The pressure is sought at which the elastic constant C12 of HfC (rock salt) reaches 123 GPa, within 1 GPa. This is answered by calculations with PBEsol in VASP 6.6.1. The runs are limited to 0, 4, 8 and 12 GPa.

A first run at 0 GPa gives 105 GPa. Too low a value was returned by the first run. That run had been made at an extreme setting. For this reason the remaining candidates all lie on one side, and 4 GPa is taken next. The result is 111 GPa. A straight line through the last two results points to about 12.0 GPa. The closest available setting, 12 GPa, gives 123 GPa. At 12 GPa, 123 GPa is obtained. This meets the target of 123 GPa. In all, three runs were made.